### Finding the thickness of a film with (110) faces that gives Mo (bcc) a chosen density of states near the Fermi level

We want the thickness of a film with (110) faces at which Mo (bcc) has a density of states near the Fermi level of 1.081 states/eV per atom, within 0.010 states/eV per atom. To find it, runs are made with PBE in GPAW. Only the settings 4.5, 8.9, 13.4 and 17.9 Å are available for calculation.

The search starts at 17.9 Å. The result there is 0.788 states/eV per atom. With the first run already at an end of the range and its value too low, there was just one direction left to go. Moving that way to 13.4 Å gave 0.832 states/eV per atom. The last step went the right way but not far enough, so the next run is at 8.9 Å, further on. It gives 0.981 states/eV per atom. That was a move in the right direction, though not a large enough one. Going further, to 4.5 Å, gives 1.084 states/eV per atom. The value lies inside the tolerance, so the search finishes with four runs.